# Finding a crystal with a chosen minimum direct gap among crystals that contain gallium

Which of 10 crystals that contain gallium has a minimum direct gap of 1.4 eV, within 0.1 eV? To find out, the minimum direct gap was calculated for one candidate after another with HSE06@PBE in GPAW. The geometries come from an earlier relaxation with r2SCAN+rVV10. Below is a table of the candidates with their mean atomic mass, which is already known.

```
candidate  structure  mean atomic mass (u)
GaN         P6_3/mmc                    42
GaBN2           Aem2                    27
Ga2SeS         P-6m2                    63
AlGa2N3         Fmm2                    35
GaBAsP           R3m                    47
GaBN2          P-62m                    27
GaBN2           P3m1                    27
GaInN2         P-62m                    53
GaN            P-6m2                    42
GaB2N3          Fmm2                    22
```

Among crystals that contain gallium, previous results show that the minimum direct gap is mostly smaller where the mean atomic mass is higher, so the choice was guided by the mean atomic mass.

First, AlGa2N3 was calculated, and the result is 2.9 eV.

Since the result is too high, I moved to GaInN2, whose mean atomic mass is higher at 53 u, and this gives 1.4 eV.

This lies close enough to the target of 1.4 eV, so the search ended with this crystal after two runs.